This search looked for the pressure that brought the band gap of AsCl3 (R-3) to 5.6 eV, with a tolerance of 0.1 eV, using GLLB-SC in GPAW 26.7.0. These calculations started from structures that had already been relaxed with HSE06+D3. Only the settings 0, 1.5, 3 and 6 GPa were available for the runs.

The first run, at 3 GPa, gave 5.2 eV.
As the value fell short of the target and one run could not show the direction, a second run was made at 0 GPa. It returned 6.1 eV.
From the last two runs, a linear estimate placed the target near 1.7 GPa. The nearest available setting, 1.5 GPa, gave 5.6 eV.
The result lay close enough to the target of 5.6 eV, so the search stopped here.

The table below lists every run described above, in the order in which it was carried out.

| pressure (GPa) | band gap (eV) |
|---|---|
| 3 | 5.2 |
| 0 | 6.1 |
| 1.5 | 5.6 |